This section determines the biaxial strain in the (010) plane at which the minimum direct gap of Si3Ge3N8 (C2) reaches 2.722 eV, within 0.020 eV. The question is answered by calculations with PBE in GPAW 26.7.0. Results can be obtained at -1.2, 0, +1.2 and +2.4 %, and at no other settings.

At 0 %, the first run produces a value of 2.871 eV.

This value is too high, and a single run does not indicate in which direction to proceed. A second run is therefore made at -1.2 %, giving 2.977 eV.

A straight line fitted to the last two values meets the target at approximately +1.7 %. The run at +1.2 %, the setting closest to this estimate, returns 2.735 eV.

With this result the target of 2.722 eV is met within the tolerance, and the search is complete.